# On the pressure required for a given volume per atom of InN (zinc blende)

For InN (zinc blende), the pressure is sought at which the volume per atom comes to 16.0 Å³, within 0.1 Å³. Each run is a calculation with B3LYP in VASP. The set of settings at which calculations were possible is limited to 0, 5, 10 and 15 GPa.

A first run is made at 5 GPa, giving 15.5 Å³. Given that the present result is too low, and given that pressure lowers the volume per atom, the appropriate next setting is 0 GPa. It gives 16.0 Å³. The result is therefore within the tolerance, and the search concludes.